# Which of the crystals that contain cadmium reaches the wanted band gap?

The goal is a band gap of 1.38 eV, within 0.10 eV, among 11 crystals that contain cadmium. We calculate candidates one by one with LAK in VASP. A relaxation with PBE provides the crystal structures for these calculations.

The following table gives the mean atomic mass, known in advance, for each candidate.

```json
[
  {"candidate": "Cd4HgS5 (I-4m2)", "mean atomic mass (u)": 81.05},
  {"candidate": "Cd4Te3Se (R3m)", "mean atomic mass (u)": 113.93},
  {"candidate": "Mg9ZnCd2O12 (C2/m)", "mean atomic mass (u)": 29.21},
  {"candidate": "Cd3BrCl3F2 (Fmm2)", "mean atomic mass (u)": 62.39},
  {"candidate": "Cd3BiAs (Cmme)", "mean atomic mass (u)": 124.23},
  {"candidate": "YCd4SbO4 (P4/mmm)", "mean atomic mass (u)": 72.43},
  {"candidate": "Cd3Sn3Se5S (P3m1)", "mean atomic mass (u)": 93.36},
  {"candidate": "Mg2Zn3Cd2O7 (R3m)", "mean atomic mass (u)": 41.54},
  {"candidate": "Mg2CdPCl3 (P4/mmm)", "mean atomic mass (u)": 42.62},
  {"candidate": "ZnCdSn2O6 (Cm)", "mean atomic mass (u)": 51.12},
  {"candidate": "InCd (R-3m)", "mean atomic mass (u)": 113.61}
]
```

We choose candidates using a trend from earlier results for crystals that contain cadmium: where the mean atomic mass is higher, the band gap is mostly smaller. The first candidate is Mg9ZnCd2O12, and its band gap comes out as 3.30 eV. Too high, so we pick Cd4HgS5, with a higher mean atomic mass of 81.05 u, and get 1.33 eV. That makes this crystal the one we want, and we stop here.